We searched for the pressure at which AlN (wurtzite) had a lattice parameter c of 4.98 Å, allowing a deviation of 0.01 Å. All runs used PBEsol in VASP. We restricted ourselves to 0, 5, 10, 15 and 20 GPa, because no calculations could be carried out at any other setting.

We started at 15 GPa and got 4.86 Å. At this point the value was too low. We knew that pressure usually shortens the lattice parameters, so we chose 10 GPa as the next setting, on the side that this pointed to. It gave 4.90 Å. Using a linear estimate from the last two runs, we expected the target at about 0.0 GPa. The run at 0 GPa, the nearest available setting, gave 4.98 Å. Since this was close enough to the target of 4.98 Å, no further runs were needed.

Here are all of the runs from this walkthrough, listed in the order they were made.

```
pressure (GPa),c (Å)
15,4.86
10,4.90
0,4.98
```